### Finding the pressure at which LiZnP (half-Heusler) reaches a target linear thermal expansion coefficient at 300 K

We want the pressure at which LiZnP (half-Heusler) has a linear thermal expansion coefficient at 300 K of 12.30 ×10⁻⁶/K, give or take 0.30 ×10⁻⁶/K. To find it we run PBEsol calculations with Quantum ESPRESSO. What we have to work with is a fixed set of settings, namely 0, 3, 6 and 12 GPa.

Beginning at 0 GPa, the result is 14.63 ×10⁻⁶/K. The first run lay at the limit of the available settings, and its value is too high. Of the settings left, 6 GPa is taken next. The result is 10.44 ×10⁻⁶/K. Following a straight line through the last two results lands us near 3.3 GPa. Running at the closest setting, 3 GPa, we get 12.20 ×10⁻⁶/K. This lands close enough to 12.30 ×10⁻⁶/K, so we are done after three runs.

Putting it all in one place, the table shows the runs from above in the same order as they were carried out.

\begin{tabular}{lr}
\hline
pressure (GPa) & linear thermal expansion at 300 K (×10⁻⁶/K) \\
\hline
0 & 14.63 \\
6 & 10.44 \\
3 & 12.20 \\
\hline
\end{tabular}